Using SevenNet-l3i5 in SevenNet, we calculate the defect formation energy of one candidate at a time, looking among 12 germanium vacancies for one that gives 2.66 eV within 0.30 eV. From earlier calculations, we already know the outward shift of the neighbours of each candidate. They are listed here.

| candidate | crystal structure | defect | mean outward shift of neighbours (Å) |
|---|---|---|---|
| Si2Ge3Sn | Imm2 | Ge vacancy (next to 2 Ge and 2 Si), cell of 29 atoms | -0.339 |
| SiGe7 | Amm2 | Ge vacancy (site 2 of 5), cell of 31 atoms | -0.364 |
| Si2GeO6 | C2 | Ge vacancy, cell of 35 atoms | -0.013 |
| GeSe2 | – | Ge vacancy, sheet, cell of 35 atoms | 0.125 |
| Si7Ge2Sn | R3m | Ge vacancy (next to 4 Si), cell of 29 atoms | -0.291 |
| Si3Ge2Sn | Imm2 | Ge vacancy (next to 2 Ge and 2 Si), cell of 29 atoms | -0.592 |
| Ge7Sn | Amm2 | Ge vacancy (site 2 of 5), cell of 31 atoms | -0.493 |
| TiNbGe4 | F222 | Ge vacancy (14-fold site), cell of 35 atoms | -0.061 |
| GeC | P6_3mc | Ge vacancy (site 2 of 2), cell of 31 atoms | 0.344 |
| SiGe3 | R-3m | Ge vacancy (site 3 of 3), cell of 31 atoms | -0.377 |
| Si4Ge5Sn | Cm | Ge vacancy (site 3 of 5), cell of 29 atoms | -0.480 |
| HfGeO4 | Cmmm | Ge vacancy, cell of 47 atoms | 0.283 |

Earlier results tell us something helpful about germanium vacancies: those with a larger outward shift of the neighbours mostly have a higher defect formation energy. We let this guide the search. The first candidate is the Ge vacancy in HfGeO4, and its defect formation energy comes out as 9.40 eV. The result is above the target. Following the rule of thumb, we move to a smaller outward shift of the neighbours and choose the Ge vacancy in Si7Ge2Sn (-0.291 Å), which gives 2.79 eV. This crystal matches the target closely enough, and the search is complete.